At which pressure does the mean nearest-neighbour distance of TiWO5 (Pm) come to 1.8577 Å, within 0.0005 Å? Calculations with PBEsol in VASP answer this. Results are available for 0, 2.5, 5 and 7.5 GPa, and nowhere in between.

A first calculation at 5 GPa yields 1.8544 Å. The value so far is too low. Since pressure usually brings the atoms closer together, the next run uses 0 GPa, which gives 1.8602 Å. Following a straight line through the last two points, the target should be reached near 2.2 GPa. At 2.5 GPa, the closest available setting, the result is 1.8577 Å. With the target of 1.8577 Å met within the tolerance, the search ends.